This entry records the search for the share of S replaced by Se at which the band gap of ZrS2 (single layer) reaches 0.83 eV, within 0.03 eV. Each run is a PBE calculation performed in GPAW. Calculations are available only at the following settings: 0, 25, 50, 75 and 100 %.

A first calculation at 0 % returns 1.19 eV.

At the extreme setting used first, the value was too high. This leaves only the settings on one side to be tried. The run at 25 % gives 0.83 eV.

This is close enough to the target of 0.83 eV to satisfy the tolerance. The search therefore ends, having required two runs.